The task in this entry is to find, among 11 crystals that contain molybdenum, one whose minimum direct gap is 3.2 eV within 0.1 eV. Each candidate is calculated separately with rev-vdW-DF2 in CP2K.

I list the candidates with their mean atomic mass, which is known in advance.

```
candidate  structure  mean atomic mass (u)
WMo3Se8        P-6m2                 91.95
WMoTe3S         P3m1                115.77
WMoTe4         P-3m1                131.70
MoSe2            R3m                 84.63
Hg2MoO4         C2/c                 80.16
W3MoS8         P-6m2                 75.33
W2Mo2SeS7         Pm                 71.91
WMoSeS3          R3m                 75.82
W2Mo2SeS7         Cm                 71.91
Mo2SeS3       Pmn2_1                 61.18
CdMoTeO6     P-42_1m                 47.99
```

The choice is guided by a trend seen earlier for crystals that contain molybdenum. Where the mean atomic mass is higher, the minimum direct gap is mostly smaller.

W2Mo2SeS7 (Cm) comes first and gives 1.5 eV. That is too low, so I turn to a crystal with a lower mean atomic mass: CdMoTeO6, whose mean atomic mass is 47.99 u. It gives 3.1 eV. This crystal fits 3.2 eV, and it ends the search after two runs.